The band gap of crystals that contain aluminium and the search for a prescribed value

A band gap of 2.01 eV, within 0.08 eV, is to be found among 11 crystals that contain aluminium. Calculations with LDA in GPAW 26.7.0 are carried out for one candidate at a time. The crystal structures had been relaxed beforehand with PBEsol.

The following table gives the mean atomic mass of the candidates, which is available before any calculation is made.

\begin{tabular}{lrr}
\hline
candidate & structure & mean atomic mass (u) \\
\hline
Sc2AlGa3P3N3 & Cm & 38.4 \\
AlCuRu & Imma & 63.9 \\
Al5NiW2 & P4/mmm & 70.2 \\
AlGaO3 & R32 & 28.9 \\
YAl2Ga2InN6 & P1 & 40.1 \\
Y6AlGaCd2S14 & P3 & 54.3 \\
Al6AsP5 & P3m1 & 32.6 \\
Al2GaAs2P & Imm2 & 50.8 \\
AlGa2In3P6 & C222 & 58.1 \\
ZrHfAl3C4 & P-6m2 & 44.3 \\
AlGa2As2N & P3m1 & 55.0 \\
\hline
\end{tabular}

In earlier results for crystals that contain aluminium, the band gap mostly falls as the mean atomic mass rises, a higher mean atomic mass going with a smaller band gap. This trend guides the selection.

1. The search begins with Al5NiW2, and its band gap is found to be 0.00 eV.
2. Since the value falls short of the target, a candidate with a lower mean atomic mass is chosen, namely Al2GaAs2P (50.8 u). The calculation yields 1.35 eV.
3. From a straight line through the two most recent results, a mean atomic mass of about 41.3 u is expected to meet the target. The next candidate is YAl2Ga2InN6, whose mean atomic mass of 40.1 u comes closest, and the result is 1.95 eV.

With this, the crystal that was sought has been found.